I wanted to find which of 12 crystals that contain nitrogen has a minimum direct gap of 0.65 eV, within 0.10 eV, calculating the minimum direct gap for one candidate at a time with rev-vdW-DF2 in Quantum ESPRESSO 7.5.

I start from the mean nearest-neighbour distance of the candidates, which earlier calculations have already determined. The values are listed below.

| candidate | structure | mean nearest-neighbour distance (Å) |
|---|---|---|
| BN | rock salt | 1.7525 |
| AuBiNCl | R3m | 2.5496 |
| AlB4N5 | Cm | 1.4692 |
| BSbN2 | P3m1 | 1.8193 |
| B3PN2 | R32 | 1.5350 |
| B3SbN2 | P31m | 1.6014 |
| AlBN2 | Cmm2 | 1.5408 |
| ZrNCl | R-3m | 2.3403 |
| Tl2NCl | Pmn2_1 | 2.5626 |
| AlBN2 | R3m | 1.6491 |
| GaB5N6 | P-62m | 1.4939 |
| ScB5N6 | P-62m | 1.5114 |

To choose among the candidates, I rely on earlier results for crystals that contain nitrogen, which show that those with a larger mean nearest-neighbour distance mostly have a smaller minimum direct gap. I started with AlBN2 (Cmm2) and obtained 2.45 eV. The result is above the target. Next came BSbN2, with a larger mean nearest-neighbour distance of 1.8193 Å, which gave 0.93 eV. To bring the value down, I picked AuBiNCl, with a larger mean nearest-neighbour distance (2.5496 Å), and got 0.60 eV. This crystal is the one I was looking for.